Distance to the site's neighbours of LiAuSn (P6_3/mmc) as a function of share of Au replaced by Cd

We want the share of Au replaced by Cd at which LiAuSn (P6_3/mmc) has a distance to the site's neighbours of 3.1043 Å, give or take 0.0010 Å. I used PBE in GPAW to find it. Any run would have to use one of 0, 8.33, 16.67 and 25 %.

Starting at 25 %, I got 3.1532 Å. My first run sat at the very end of the available settings. Its value came out too high. So the search can only move in one direction. I ran 8.33 % next. The result is 3.1048 Å. This is close enough to 3.1043 Å. The search ends after two runs.